From 11 crystals that contain hafnium, a crystal with an effective electron mass of 0.37 mₑ, within 0.02 mₑ, was sought. Each candidate was calculated individually with LDA in VASP. The table below gives the band gap for each candidate, as obtained in previous calculations.

```
candidate	structure	band gap (eV)
HfSiGeSnO8	P-1	2.32
BaCaHf2O6	Amm2	3.65
Sr3ZrHfTiO9	Amm2	2.56
SrHf2ZnO6	P4/mmm	0.34
Sr2ZrHfS6	I4/m	0.79
Mg2HfGeO6	R3	4.20
Zr2HfTiO8	C222	3.00
HfTiC2	P6_3mc	0.48
CaHf2SnO6	Amm2	3.23
BaCaHf2O6	Fm-3m	3.53
LiHf2BiO6	R3	2.98
```

Earlier results for crystals that contain hafnium showed that those with a larger band gap mostly had a larger effective electron mass. This guided the choice of candidates.

The search began with Sr3ZrHfTiO9, which gave 0.64 mₑ. The result was too high, so a crystal with a smaller band gap was chosen next: HfTiC2, with a band gap of 0.48 eV. It gave 0.37 mₑ. The calculation for HfTiC2 gave 0.37 mₑ, which met the target of 0.37 mₑ.